This search looks for the thickness of a film with (100) faces that brings the surface energy of AlBN2 (Pmn2_1) to 0.83 J/m² within 0.02 J/m². All runs use PET-MAD-S 1.6 in UPET. At present, the calculations can be carried out at 4.2, 7.1, 9.9 and 12.7 Å only.

A first run at 4.2 Å comes out at 1.47 J/m². Starting from an end setting gave a result that is too high. The search therefore proceeds in the one direction left open, to 7.1 Å, where the result is 1.01 J/m². Next comes 9.9 Å, further along the same direction, because the last step was too small. The result is 0.87 J/m². Since the value moved the right way but fell short, 12.7 Å is tried next, with a result of 0.83 J/m². The search is complete after four runs, since the value meets the tolerance.